The aim here is to find the pressure at which the band gap of ZnAg2SnS4 (I-42m) comes to 1.40 eV, within 0.01 eV. Each step is a GLLB-SC calculation run in GPAW 26.7.0. Structural relaxation was carried out earlier with HSE06 and not repeated for these calculations. Since calculations could be done at 0, 1.5, 3, 4.5 and 6 GPa only, the question must be answered among these values.

At 0 GPa, the starting point, the result is 1.30 eV.
3 GPa comes next, because the first run sat at an extreme of the range and fell short. It gives 1.37 eV.
A linear estimate based on the last two results gives about 4.3 GPa. The closest setting available is 4.5 GPa, and there the result is 1.40 eV.
The result is therefore acceptable and no further runs are needed.